## Ag2SnPbO4 (P-6m2): determination of the pressure required for a specified density

We require the pressure that brings the density of Ag2SnPbO4 (P-6m2) to 7.85 g/cm³ (tolerance 0.04 g/cm³). Runs were made with SIESTA at the PBEsol level. The settings that can be calculated are 0, 3, 6, 9 and 12 GPa. Values in between cannot be run.

The initial run was made at 3 GPa and gave 7.77 g/cm³.

The result stands too low, and pressure raises the density. On that basis 6 GPa is chosen next and gives 7.97 g/cm³.

The bracketing settings 3 GPa and 6 GPa are neighbours, and neither brings the result within tolerance of the target, which is 7.85 g/cm³. Of the two, 3 GPa is closer, at 7.77 g/cm³. A linear fit between them meets the target at approximately 4.2 GPa.